# Finding the strain along the line at right angles to a shortest lattice vector under uniaxial stress that gives SnSeS (single layer) a chosen band gap

This part searches for a value of the strain along the line at right angles to a shortest lattice vector under uniaxial stress that brings the band gap of SnSeS (single layer) to 0.640 eV. Results within 0.006 eV count as a match. The method is rev-vdW-DF2, and the program is CP2K 2026.2. Results can be computed for 0, +0.75, +1.5 and +2.25 %, but not for any other setting.

The search begins at 0 %. Here the result is 0.752 eV.

A value above the target at the end of the range leaves only one direction open. The run with +1.5 % comes next and gives 0.676 eV.

A straight line through the last two runs reaches the target at about +2.21 %. The nearest available setting is +2.25 %. It gives 0.640 eV.

This value is close enough to 0.640 eV. No further runs are needed.